Among 9 cadmium-doped crystals, we look for one with a change in volume per atom of 3.98 %, within 0.09 %. Each candidate is calculated in turn, using PBEsol in the unnamed plane-wave code. We already have the distance to the site's neighbours for each candidate from previous calculations:

| candidate | crystal structure | defect | mean distance to neighbours (Å) |
|---|---|---|---|
| TiAu | P4/nmm | Cd-doped, cell of 32 atoms | 2.98 |
| Ti3In | P6_3/mmc | Cd-doped, cell of 24 atoms | 2.92 |
| MgAl2O4 | Cmcm | Cd-doped, cell of 70 atoms | 2.15 |
| PtN2 | Pa-3 | Cd-doped, cell of 48 atoms | 2.19 |
| Zn3P2 | P4_2/nmc | Cd-doped, cell of 40 atoms | 2.58 |
| GaInTe2 | R-3m | Cd-doped, cell of 52 atoms | 3.00 |
| Al4CuPt3 | R3 | Cd-doped, cell of 32 atoms | 2.73 |
| CuBC4N4 | P-43m | Cd-doped, cell of 40 atoms | 2.14 |
| KLiSe | P4/nmm | Cd-doped, cell of 48 atoms | 2.81 |

Among cadmium-doped crystals, a larger distance to the site's neighbours has mostly gone together with a smaller change in volume per atom in earlier results, and we use this to choose.

The search begins with Cd-doped TiAu, which gives 0.43 %.

Too low. The next candidate, Cd-doped CuBC4N4, has a smaller distance to the site's neighbours (2.14 Å) and gives 4.01 %.

Since the result lies within the tolerance, this is the crystal sought and no further candidates need checking.